## Which of the crystals that contain sulfur has the wanted effective electron mass

Among 10 crystals that contain sulfur, I looked for one with an effective electron mass of 0.487 mₑ, give or take 0.020 mₑ. Each candidate was calculated separately with LDA in SIESTA. The table below lists the minimum direct gap of each candidate, as known from earlier calculations.

| candidate | structure | minimum direct gap (eV) |
|---|---|---|
| TaAu3S4 | P-43m | 1.4 |
| Ba3SeS2 | P-3m1 | 2.2 |
| GaInS2 | R3m | 0.9 |
| KYS2 | R-3m | 2.7 |
| SiS2 | CdI2 type | 1.9 |
| BaSO4 | Cmcm | 5.7 |
| K2BaS2 | P-3m1 | 2.9 |
| Ga3InSe3S | P3m1 | 0.6 |
| Mg2In2Te2S3 | P-3m1 | 1.4 |
| Cd4TeS3 | Cm | 0.4 |

Looking at earlier results for crystals that contain sulfur, those with a larger minimum direct gap tend to have a larger effective electron mass. I used that to pick candidates.

I started with Mg2In2Te2S3, which gives 0.273 mₑ.

That's below the target. Next is K2BaS2, whose minimum direct gap is larger at 2.9 eV, and it gives 0.313 mₑ.

Since the result is below the target, I picked a crystal with a larger minimum direct gap, BaSO4 with 5.7 eV, and got 0.487 mₑ.

This crystal fits 0.487 mₑ, which means the search is over after three runs.